### Picking one of the crystals of three elements by its density

This section searches 10 crystals of three elements for one with a density of 5.48 g/cm³. A deviation of 0.10 g/cm³ is allowed. Each candidate is calculated separately with PBEsol in GPAW.

The following table gives the mean atomic mass of each candidate, which is already known.

| candidate | structure | mean atomic mass (u) |
|---|---|---|
| LaNi4Cu | P-6m2 | 72.87 |
| SnPbSe2 | P4/mmm | 120.96 |
| Al10CoW | R-3 | 42.72 |
| SrTiO3 | R3m | 36.70 |
| In8As7P | I-42m | 92.12 |
| Ge2SnTe3 | Cm | 107.80 |
| Si5Ge4Sn3 | P31m | 65.59 |
| ZnAl4Pd | R-3m | 46.62 |
| MgAg3C | Pm-3m | 71.99 |
| ZnAlPb | P4mm | 99.85 |

The choice of candidate follows earlier results. For crystals of three elements, the mean atomic mass and the density mostly rise together.

1. The first candidate is ZnAl4Pd. Its density comes out as 4.52 g/cm³.
2. The result falls short of the target. The next crystal needs a higher mean atomic mass. Si5Ge4Sn3 fits this with 65.59 u. Its result is 4.47 g/cm³.
3. The result for Si5Ge4Sn3 is further from the target than before. The rule of thumb predicted the opposite. So the mean atomic mass does not explain everything. The search continues from here. Since the value is too low, the search moves to a higher mean atomic mass. The next candidate is In8As7P, with 92.12 u. It gives 5.52 g/cm³.

The target of 5.48 g/cm³ is met within the tolerance. The search over crystals took three runs.